### Finding a target shear modulus among crystals of space group Pm

Among 14 crystals of space group Pm, we looked for one with a shear modulus of 55.80 GPa, within 3.00 GPa. The shear modulus was calculated with PET-OMAD-S in UPET 0.3.1, candidate by candidate.

The table shows the formation energy of the candidates, as found in earlier calculations.

```
candidate      formation energy (eV/atom)
Al4Ga5InSb10                      −0.1110
AlIn7N8                           −0.1676
Ti4B3C                            −0.8663
GaInSeS                           −0.5007
Sc2Al3Ga3N8                       −1.1788
GeSn2Pb                            0.1338
MgZn2CdS4                         −0.9048
Ga3InAs2P2                        −0.2909
Al2Ga6Sb2AsP5                     −0.3082
Zn3CdTe2Se2                       −0.5012
Zr3HfSi3Ge                        −0.9610
Ti3PtSi4                          −0.6751
Zr2TiNbSi4                        −0.8883
Ge6Te2Se3S                        −0.1887
```

Among crystals of space group Pm, a higher formation energy had mostly gone with a lower shear modulus in earlier results. We used this to choose. The first candidate was Al2Ga6Sb2AsP5. Its shear modulus came out as 36.12 GPa. Below the target. A crystal with a lower formation energy was needed. We took GaInSeS (−0.5007 eV/atom), which gave 20.21 GPa. Against the rule of thumb, GaInSeS took us further from the target. Clearly formation energy was not the only factor. The search continued. Since the value falls short of the target, a candidate with a lower formation energy is chosen, namely Zr2TiNbSi4 (−0.8883 eV/atom). The calculation yields 92.99 GPa. A straight line through the last two results put the target at a formation energy of about −0.6902 eV/atom. Of the crystals left, Ti3PtSi4 came nearest, with −0.6751 eV/atom. It gave 53.76 GPa. That was within the tolerance, so this crystal was the one sought. No more crystals were tried.